The question is at which share of P replaced by Sb the mean nearest-neighbour distance of InP (zinc blende) reaches 2.83 Å, within 0.01 Å. This is answered by calculations with SCAN in VASP. Only a fixed set of settings can be used for the runs, namely 0, 25, 50, 75 and 100 %.

The initial run was done at 25 % and yields 2.60 Å. Because the value lies below the target and the direction is unknown after one run, a run at 50 % followed. It gives 2.65 Å. The direction was correct but the step was too short. At 75 %, further along, 2.69 Å is obtained. The change was in the right direction but too small, so the next run was made further on, at 100 %. This gives 2.83 Å. This falls within the tolerance, so the search is complete after four runs.